The aim is to identify, among 10 crystals of space group Cm, a crystal whose effective hole mass is 0.167 mₑ within 0.040 mₑ. Calculations with mBJ in VASP are performed on one candidate at a time. The crystal structures used in these calculations had previously been relaxed with r2SCAN. For each candidate the minimum direct gap is known from prior calculations, as set out below.

<table>
<tr><th>candidate</th><th>minimum direct gap (eV)</th></tr>
<tr><td>YScB4N6</td><td>3.03</td></tr>
<tr><td>AlGa7N8</td><td>3.30</td></tr>
<tr><td>MgZnO2</td><td>3.91</td></tr>
<tr><td>Si5Ge3Sn2</td><td>0.82</td></tr>
<tr><td>Al4GaAs5</td><td>2.54</td></tr>
<tr><td>AlGa2Sb3</td><td>0.92</td></tr>
<tr><td>Cd4TeSe3</td><td>1.61</td></tr>
<tr><td>NaLiY2Se4</td><td>2.14</td></tr>
<tr><td>MgZn7O8</td><td>2.87</td></tr>
<tr><td>Y2AlIn3N6</td><td>1.58</td></tr>
</table>

For crystals of space group Cm, the minimum direct gap and the effective hole mass have been found to rise together in most cases, which informs the selection of the next candidate.

1. The first candidate is YScB4N6, and its effective hole mass comes out at 1.046 mₑ.
2. As the result is too high, AlGa2Sb3 is chosen next, its minimum direct gap of 0.92 eV being smaller. It produces 0.141 mₑ.

The result matches the target of 0.167 mₑ, so this crystal is the one sought, found after two runs.